# Zn3HgSe2S2 (Amm2) and the share of Zn replaced by Mg needed for a target band gap

To find where the band gap of Zn3HgSe2S2 (Amm2) comes to 1.36 eV, within 0.03 eV, we vary the share of Zn replaced by Mg and calculate each setting with PBEsol in SIESTA 5.4.2. Only the settings 0, 33.3, 66.7, 83.3 and 100 % are available for calculation.

A first calculation at 100 % yields 1.46 eV. The search starts at an extreme setting, and the value there is too high. That leaves only one direction to go. Setting 66.7 % comes next and yields 1.35 eV. The value falls inside the tolerance around the target, which ends the search after two runs.